# Screening crystals that contain germanium for a target formation energy

Target: a formation energy of 0.35 eV/atom, within 0.05 eV/atom, among 13 crystals that contain germanium. Each candidate is calculated in turn using PBEsol in Quantum ESPRESSO.

The volume per atom of each candidate, from earlier calculations, is listed below.

```
candidate            volume per atom (Å³)
GeSn5N8 (F-43m)                      12.7
NiPd2RuGe2 (P-4m2)                   14.1
Ru3Ge2 (P-6m2)                       15.3
Si3Ge2SnN8 (C2)                      11.0
Pd2Pt2Si3Ge (Pm)                     15.0
ZrSiGe2 (P3m1)                       24.8
GeSnPb2 (P-4m2)                      34.7
Ge2SiN4 (Imma)                        9.4
Ti4PdPt3Ge4 (P-43m)                  17.2
Zr2SiGeO8 (Cmm2)                     10.6
Ge2Pb9C (P3m1)                       33.8
ZrTiGe2 (P-6m2)                      17.4
ZrSi4GeN8 (C2/m)                      9.5
```

In crystals that contain germanium, as earlier results show, a higher formation energy mostly accompanies a larger volume per atom. The search uses this as a guide.

The search starts with Ti4PdPt3Ge4, which gives -0.84 eV/atom. Below target. Next is ZrSiGe2, whose volume per atom is larger, at 24.8 Å³. It returns 0.35 eV/atom. That matches the target of 0.35 eV/atom within the tolerance, so this is the crystal looked for, found after two runs.